The question is at which strain along the line at right angles to a shortest lattice vector under uniaxial stress the band gap of CdCl2 (single layer) reaches 3.831 eV, within 0.005 eV. Calculations with PBE in VASP answer it. Runs are possible only at the following settings: 0, +1, +2 and +3 %.

The first run is made at 0 %. It gives 3.886 eV. Step one took the extreme setting. The value came out too high. This leaves settings on a single side. +2 % is chosen next. The result is 3.829 eV.

The target of 3.831 eV is met within the tolerance. The search stops here. By interpolation, the setting for exactly 3.831 eV is about +1.93 %.